Which of 12 films that contain tin has a work function of 4.23 eV, within 0.07 eV? The work function is calculated with PBE in SIESTA 5.4.2, one candidate at a time.

For each candidate, the mean nearest-neighbour distance is already available from earlier work. The table lists them.

```
candidate         crystal structure                               film  mean nearest-neighbour distance (Å)
GaCuAuSn(10-10)                   –             7 Å, Ga at the surface                                 2.60
Ge3Sn3Cl2(10-10)                  –  11 Å, H-capped, Cl at the surface                                 2.46
HfSn3O8(010)                   Cmmm                              3.4 Å                                 2.07
InAuSn(001)                    C2/m                             11.6 Å                                 2.88
CdCu2Sn(11-20)                P-6m2                              4.2 Å                                 2.59
CuAuSn2(10-10)                    –             7 Å, Sn at the surface                                 2.67
Ni2AuSn(110)                Heusler                              4.4 Å                                 2.62
Ag3Sn(100)                     Pmmn                              7.3 Å                                 2.99
Ti2ZnSn(110)                   Pmmm                              4.7 Å                                 2.76
Y2SnSb3(001)                      –              9 Å, Y at the surface                                 3.06
AgPd2Sn(100)                      –             7 Å, Pd at the surface                                 2.84
ZnSnN2(11-20)                 P-6m2                              7.4 Å                                 2.09
```

Among films that contain tin, a larger mean nearest-neighbour distance has mostly gone with a smaller work function in earlier results. The search uses this to pick candidates.

1. The search begins with InAuSn(001), whose work function is 3.91 eV.
2. The result is too low. We move to a crystal with a smaller mean nearest-neighbour distance, Ti2ZnSn(110) (2.76 Å), which gives 4.20 eV.

That matches the target 4.23 eV within the tolerance, and the search ends after two runs.